Among 10 crystals of four elements, one with a band gap of 0.851 eV, within 0.100 eV, is sought. Candidates are calculated one at a time with TASK in GPAW. The calculations start from structures relaxed earlier with r2SCAN. The candidates and their known mean atomic mass are these:

| candidate | mean atomic mass (u) |
|---|---|
| MgZn2Se2S (Imm2) | 58 |
| Hf2TiSnO8 (I-42m) | 54 |
| Ga2InAg3S6 (C2/m) | 64 |
| SnPb2Te2Se (P-3m1) | 145 |
| MgHgPb2As4 (I-4) | 117 |
| Rb2Mg2SbP (P4mm) | 62 |
| Ba2TiSnO6 (P4/mmm) | 54 |
| BaTiPb2O6 (P4mm) | 70 |
| Mg3ZnGe2O8 (R-3m) | 29 |
| Ga2CdGeAs4 (I-42m) | 78 |

Among crystals of four elements, a higher mean atomic mass has mostly come with a smaller band gap in earlier results, which guides the selection. The search starts with MgZn2Se2S, which gives 3.460 eV. Too high. Moving to a higher mean atomic mass, the next candidate is MgHgPb2As4 (117 u), which gives 0.000 eV. Since the result is too low, BaTiPb2O6 is taken next, with its lower mean atomic mass of 70 u. It gives 0.868 eV. This crystal matches the target, and the search ends here.